Searching crystals of space group I-42m for a target elastic constant C11

Among 10 crystals of space group I-42m, we want the one that reaches an elastic constant C11 of 184.1 GPa, within 5.0 GPa. We compute the elastic constant C11 with PBE in VASP, one crystal after another. Earlier calculations tell us the volume per atom of all the candidates. Let us write them down.

```
candidate	volume per atom (Å³)
MgBe3O4	8.14
KNbAg2S4	25.99
Si7Sn	22.02
Si7Ge	20.79
Si7C	17.38
Cs3NbO8	20.10
KLi2PS4	21.90
KTaAg2S4	26.17
Al4As3P	22.83
Si7Pb	22.43
```

If we look at earlier results for crystals of space group I-42m, a larger volume per atom mostly comes with a lower elastic constant C11. We choose the next candidate with that in mind.

We try KTaAg2S4 first and find 53.4 GPa.

Too low. We move to a smaller volume per atom and take Cs3NbO8, whose volume per atom is 20.10 Å³. It gives 53.4 GPa.

The result is below the target, so we go for a smaller volume per atom. With MgBe3O4, at 8.14 Å³, we get 278.5 GPa.

The result is above the target, so we go for a larger volume per atom. With Si7C, at 17.38 Å³, we get 183.2 GPa.

That matches what we want, so this crystal is our answer.